Search over thickness of a film with (100) faces for a target minimum direct gap in Sr5TeSe4 (I4/m)

Search log for Sr5TeSe4 (I4/m): which thickness of a film with (100) faces gives a minimum direct gap of 2.03 eV, with a tolerance of 0.03 eV? Each point is a PBEsol calculation in the unnamed plane-wave code. Available settings for the runs: 5, 9.9, 14.9 and 19.9 Å, and no others.

First run at 5 Å: 2.49 eV. With the starting run at the edge of the range and its value too high, all remaining candidates lie on one side. Result for 14.9 Å: 2.01 eV. This meets the tolerance. Search finished.